**Selection of a crystal with a prescribed density from crystals of space group Pm-3n**

Calculations with r2SCAN in the unnamed plane-wave code are used to find, among 9 crystals of space group Pm-3n, one whose density equals 6.33 g/cm³ within 0.40 g/cm³. One candidate is calculated at a time.

For every candidate, the mean atomic mass is available in advance, as shown here.

| candidate | mean atomic mass (u) |
|---|---|
| K | 39.1 |
| In | 114.8 |
| Ca3Ti | 42.0 |
| Cd3O | 88.3 |
| Tl | 204.4 |
| Mg | 24.3 |
| Nb3Pb | 121.5 |
| S | 32.1 |
| As | 74.9 |

Earlier results for crystals of space group Pm-3n show that those with a higher mean atomic mass mostly have a higher density. This guides the choice of the next candidate.

The first candidate is Cd3O, with a density of 8.08 g/cm³.

The value is above the target. Next comes a crystal with a lower mean atomic mass: As, at 74.9 u. Its result is 6.41 g/cm³.

The result is close enough to 6.33 g/cm³, so this is the crystal that was looked for. The search took two runs.